**Finding the strain along [0001] under uniaxial stress that gives Ba3AsPO8 (R3m) a chosen minimum direct gap**

At which strain along [0001] under uniaxial stress does the minimum direct gap of Ba3AsPO8 (R3m) come to 4.42 eV, within 0.01 eV? This is answered with calculations using PBEsol+D3 in SIESTA. All structures used here had first been relaxed with r2SCAN. At settings other than 0, +1.5, +3 and +4.5 %, no runs could be done.

The first run, at 0 %, gives 4.53 eV. With the first run at the limit of the range and its value too high, only the settings on the far side were left to try. +3 % came next and gave 4.42 eV. This meets the target within the tolerance, which ended the search.